The question is which strain along [0001] under uniaxial stress gives Bi2TeSe2 (R-3m) a median optical transition energy of 2.530 eV, with a tolerance of 0.006 eV. r2SCAN+D3(BJ) calculations in VASP settle it. Only the settings 0, +1.2, +2.4 and +3.6 % are available for calculation, and no values in between can be run.

Starting at 0 %, the result is 2.483 eV. The first run used the setting at one end of the range, and its result was too low. Only settings on one side remain, so the next run used +2.4 %, which gave 2.566 eV.

A straight line through the last two runs reaches the target at about +1.4 %. The nearest available setting, +1.2 %, gives 2.526 eV. Since the result is within the tolerance, the search ends.